The task is to find, among 10 point defects in crystals that contain phosphorus, one with a change in volume per atom of -3.4 % within 0.1 %. Candidates are calculated one by one with revTPSS in VASP. Earlier calculations give the distance to the site's neighbours of each candidate:

| candidate | crystal structure | defect | mean distance to neighbours (Å) |
|---|---|---|---|
| Al5AsP4 | R3m | 6.67% Ge | 2.4202 |
| Ga2PN | P3m1 | C-doped, cell of 36 atoms | 1.9738 |
| Ga5Sb2As2P | Imm2 | 10% Pb | 2.8690 |
| Al3Ga2As3P2 | Cm | 16.7% Si | 2.3670 |
| WP | I4_1md | Se-doped, cell of 36 atoms | 2.5259 |
| Ga3In3Sb4P2 | C222 | Pb-doped, cell of 24 atoms | 2.8947 |
| BaCd2P2 | P-3m1 | Ge-doped, cell of 30 atoms | 2.7084 |
| Al2Ga4P3N3 | Cm | 16.7% C | 2.0189 |
| CaCd2P2 | P-3m1 | As-doped, cell of 30 atoms | 2.8455 |
| Al3Ga3AsP5 | P1 | Pb-doped, cell of 36 atoms | 2.6993 |

Earlier results for point defects in crystals that contain phosphorus show that those with a larger distance to the site's neighbours mostly have a larger change in volume per atom. This guides the choice among the candidates.

The first candidate is Ge-doped BaCd2P2, with a change in volume per atom of 0.4 %.

The result is too high. A crystal with a smaller distance to the site's neighbours follows, Al2Ga4P3N3 with 16.7% C at 2.0189 Å, and gives 0.0 %.

To lower the result, a crystal with a smaller distance to the site's neighbours is taken: C-doped Ga2PN (1.9738 Å). Its result is -3.4 %.

The result lies within the tolerance, so this crystal is the one sought. The search took three runs.